Goal: find, among 10 films with (100) faces, a crystal whose ionisation energy is 5.24 eV within 0.10 eV. Calculations use PBEsol in GPAW 26.7.0, one candidate at a time. Previous calculations give these mean nearest-neighbour distances for the candidates.

| candidate | crystal structure | film | mean nearest-neighbour distance (Å) |
|---|---|---|---|
| Al5AsP4(100) | Imm2 | 5.8 Å | 2.3554 |
| Sr4BiSb(100) | I4mm | 5.0 Å | 3.2802 |
| Ga3Sb2As(100) | Imm2 | 8.4 Å | 2.5177 |
| Al2InSbAs2(100) | Imm2 | 4.2 Å | 2.4719 |
| Al2InP3(100) | I-4m2 | 5.9 Å | 2.3904 |
| Zn5SeS4(100) | Imm2 | 3.8 Å | 2.2537 |
| Zn3TeSeS(100) | Imm2 | 6.1 Å | 2.3792 |
| NaCuSe(100) | P4/nmm | 10.1 Å | 2.5576 |
| SrCa2F6(100) | I4/mmm | 7.8 Å | 2.3066 |
| Ga3In2As5(100) | C2 | 13.8 Å | 2.5202 |

Earlier results for films with (100) faces show that those with a larger mean nearest-neighbour distance mostly have a lower ionisation energy. This guides the choice among the candidates.

Zn5SeS4(100) is calculated first and gives 6.02 eV. Above target, so the next pick is Al2InSbAs2(100), whose mean nearest-neighbour distance, 2.4719 Å, is larger. Result: 5.17 eV. Close enough to 5.24 eV. This crystal is the one, found after two runs.